### Search for the pressure that sets the volume per atom of Ba2SrO3 (Cmcm)

The aim is to find the pressure at which Ba2SrO3 (Cmcm) has a volume per atom of 18.7 Å³, within 0.1 Å³. The volume per atom is calculated with r2SCAN in the unnamed code. The available settings are limited to 0, 1.5, 3, 4.5 and 6 GPa.

The first run, at 1.5 GPa, gives 19.0 Å³. Given that pressure lowers the volume per atom and that the present value is too high, the next run uses 4.5 GPa. Its result is 18.3 Å³. The last two runs, joined by a straight line, point to about 2.8 GPa. At 3 GPa, the nearest available setting, the result is 18.6 Å³. This meets the target: 3 GPa, with 18.6 Å³.